How the biaxial strain in the (001) plane changes the mean nearest-neighbour distance of TiAl2Co2 (I4/mmm)

The target is a mean nearest-neighbour distance of 2.5427 Å for TiAl2Co2 (I4/mmm). A deviation of up to 0.0009 Å is acceptable. We change the biaxial strain in the (001) plane and calculate with PBE in VASP. Only the following settings can be chosen for a run: -1, 0, +1 and +2 %.

At 0 %, the first calculation yields 2.5303 Å.
The current value is too low. Here the physics helps, since stretching a crystal usually moves its atoms apart. The next setting is therefore +1 %. It gives 2.5362 Å.
Let us use a straight line through the last two results. It suggests about +2.1 %. The closest setting we can run is +2 %. The result there is 2.5425 Å.
This result is within the tolerance. No more runs are needed.

For reference, the following table collects all the runs in the order we made them.

```
strain (%)  mean nearest-neighbour distance (Å)
0                                        2.5303
1                                        2.5362
2                                        2.5425
```